**Finding the thickness of a hydrogen-capped film with (11-20) faces that gives Si2GeSn (R3m) a target ionisation energy**

We look for the thickness of a hydrogen-capped film with (11-20) faces at which Si2GeSn (R3m) has an ionisation energy of 4.690 eV, within 0.030 eV, and run r2SCAN calculations in the unnamed code to find it. Runs exist only at the following settings: 4.1, 6.1, 8.1 and 10.2 Å.

The first run, at 4.1 Å, gives 5.150 eV.

A value that is too high at the outermost setting leaves only one direction open. The search therefore tries 8.1 Å next and obtains 4.706 eV.

This value falls within the tolerance of the target, so the search ends here after two runs.